The effective electron mass of 11 crystals that contain titanium is calculated one by one with PBE in VASP 6.6.1 until one comes to 0.837 mₑ within 0.080 mₑ.

For each candidate, the band gap is known from earlier calculations:

```
candidate    structure  band gap (eV)
SrLiLaTi3O9       P3m1           2.19
TiO2            P3_221           3.33
ZrTi3O8           C222           2.23
TiSn3O8            R-3           1.75
HfTiSe4         P2_1/m           0.33
BaSrTi2O6         I4mm           1.81
BaTiO3            Amm2           2.34
CaTiO3            Amm2           2.34
SrTiSnPbO6    P4_2/mmc           2.47
BaTiAl2O6          R-3           3.22
ZrHf2TiO8        I-42m           3.32
```

In earlier results for crystals that contain titanium, those whose band gap is larger mostly have a larger effective electron mass. The selection follows this rule, restricted to crystals that contain titanium.

The search begins with HfTiSe4, whose effective electron mass comes out at 0.389 mₑ. This is too low, so a crystal with a larger band gap is next: TiSn3O8, with 1.75 eV. It gives 0.267 mₑ. With TiSn3O8, the result moved the wrong way despite its band gap. Other factors play a part, and the search goes on. The next candidate, CaTiO3, has a larger band gap of 2.34 eV and gives 0.800 mₑ. This crystal is the one that was looked for. No further candidates are checked.